Screening crystals of space group R3m by maximum zone-centre phonon frequency without LO shift

The target is a maximum zone-centre phonon frequency without LO shift of 738.28 cm⁻¹, with a tolerance of 30.00 cm⁻¹. We compute candidates from 12 crystals of space group R3m one after the other, using PBE in Quantum ESPRESSO 7.5. The table below lists the mean nearest-neighbour distance of each candidate from earlier calculations.

```
candidate,mean nearest-neighbour distance (Å)
InGaZnO4,2.0081
Hg4Te3Se,2.8187
Si3Sn,2.4307
YAlN2,2.0042
Al4AsP3,2.3935
Tl3SbTe3,3.0659
RbBrO3,1.9733
KBrO3,1.9339
Al2O3,1.8860
B2PN,1.6938
Cu3TeS3Cl,2.3311
InAlN2,1.9671
```

Among crystals of space group R3m, a larger mean nearest-neighbour distance has mostly gone together with a lower maximum zone-centre phonon frequency without LO shift in earlier results, and the search makes use of this.

1. Candidate one is Cu3TeS3Cl, which yields 332.82 cm⁻¹.
2. This is too low, so we take a crystal with a smaller mean nearest-neighbour distance next: B2PN, whose mean nearest-neighbour distance is 1.6938 Å. It gives 969.51 cm⁻¹.
3. The last two results define a line that meets the target at a mean nearest-neighbour distance of roughly 1.9253 Å. We choose KBrO3, with 1.9339 Å, and get 757.59 cm⁻¹.

That is within the tolerance, so the search has found its crystal.